Our search covers 14 point defects in crystals that contain hafnium. The target is a change in volume per atom of −0.542 % with a tolerance of 0.100 %. Each step is one calculation with PBE+D3(BJ) in GPAW. We start from values found in earlier calculations. The following table gives the distance to the site's neighbours for each candidate.

| candidate | crystal structure | defect | mean distance to neighbours (Å) |
|---|---|---|---|
| ZrHfSe2S2 | P-3m1 | Cl-doped, cell of 24 atoms | 2.65 |
| HfTe2 | CdI2 type | In-doped, cell of 27 atoms | 2.96 |
| ZrHf3Se8 | P2/m | V-doped, cell of 24 atoms | 2.56 |
| ZrHf2Se6 | P-3m1 | Cl-doped, cell of 36 atoms | 2.68 |
| Hf2Se3S | P3m1 | As-doped, cell of 24 atoms | 2.65 |
| Hf3Se2S4 | P-3m1 | Sb-doped, cell of 36 atoms | 2.93 |
| Hf2TeSe2S | P3m1 | 25% Cl | 2.68 |
| HfSnS4 | P3m1 | 11.1% Sb | 2.61 |
| HfTeS | P3m1 | Sb-doped, cell of 27 atoms | 2.94 |
| HfSeS | Cm | 16.7% Sb | 2.88 |
| Hf4Te5Se3 | P3m1 | 16.7% P | 2.56 |
| HfSnSe2S2 | P3m1 | Zr-doped, cell of 24 atoms | 2.64 |
| HfTaTe2Se2 | Pm | Br-doped, cell of 24 atoms | 2.78 |
| HfPtTeSe3 | P3m1 | Zr-doped, cell of 24 atoms | 2.71 |

We can make use of earlier results for point defects in crystals that contain hafnium. In those, the distance to the site's neighbours and the change in volume per atom mostly rise together, so a larger distance to the site's neighbours points to a larger change in volume per atom.

1. Our first calculation is for V-doped ZrHf3Se8. The change in volume per atom is −3.093 %.
2. Too low. To bring the value up, we move to a larger distance to the site's neighbours. The next candidate is HfSeS with 16.7% Sb with 2.88 Å, and it gives −0.474 %.

This is within the tolerance of the target, so this crystal is the one we were looking for.